# Selecting from crystals of space group C2 by mean nearest-neighbour distance

Task: among 14 crystals of space group C2, find one whose mean nearest-neighbour distance is 2.62 Å, within 0.03 Å. Candidates are computed one after another. We use MACE-MPA-0 in MACE. Below, each candidate appears with its known mean atomic mass.

```
candidate     mean atomic mass (u)
ZrHfSi2Ge2                   78.52
Zn3Si2GeP6                   42.57
In3Cu5O4                     60.52
Ta2NbSi4Ge2                  79.16
Si4GeSn2CO16                 28.77
SiGe3Sn2N8                   42.53
LiTaNbAgO6                   48.47
GePb2O6                      64.78
Tl3Cu5O4                     82.91
ZrWO5                        50.72
In5Sn                       115.47
TaGaAs                      108.53
GaInAsP                      72.61
Al2Cu2SeS3                   44.53
```

Among crystals of space group C2, a higher mean atomic mass mostly goes with a larger mean nearest-neighbour distance. Earlier results show this. We use it to pick the next candidate. We start with Si4GeSn2CO16. The result is 1.62 Å. This is too low. So a crystal with a higher mean atomic mass comes next. That is Tl3Cu5O4, with a mean atomic mass of 82.91 u. It gives 2.02 Å. The value falls short of the target. We pick a higher mean atomic mass. In5Sn has 115.47 u and yields 3.34 Å. The value is too high. We choose TaGaAs, whose mean atomic mass is lower, at 108.53 u. It returns 2.64 Å. This crystal meets the target of 2.62 Å. The search stops here.